Search over biaxial strain in the (010) plane for a target density in ZrPtGe2 (Pmn2_1)

At what biaxial strain in the (010) plane does the density of ZrPtGe2 (Pmn2_1) come to 10.268 g/cm³, within 0.020 g/cm³? To answer this, we carried out PBEsol calculations with VASP 6.6.1. The setting can take only the values 0, +1.2, +2.4 and +3.6 %, and no other values were available for the calculations.

A first run at 0 % gives 10.316 g/cm³. Our value is too high. We know that stretching a crystal usually lowers its density, so the next setting to try is +1.2 %, and it yields 10.227 g/cm³. None of the settings reaches the target of 10.268 g/cm³ within the tolerance. It lies between the results for the neighbours 0 % and +1.2 %. Of these, +1.2 % is closer, giving 10.227 g/cm³, and a straight line between the two results reaches the target at about +0.6 %.